## Finding the pressure that gives B2PN (P3m1) a chosen volume per atom

The question here is at which pressure the volume per atom of B2PN (P3m1) reaches 9.522 Å³, within 0.040 Å³. We answer it with PBE+D3(BJ) calculations in VASP. Keep in mind that runs are possible only at 0, 1.5, 3 and 6 GPa, and at no other setting.

The first run is at 0 GPa, and it gives 9.826 Å³.

Here the physics tells us where to go: pressure lowers the volume per atom. Our value is too high, so we step to 1.5 GPa and get 9.542 Å³. This result is close enough to the target of 9.522 Å³, which ends the search.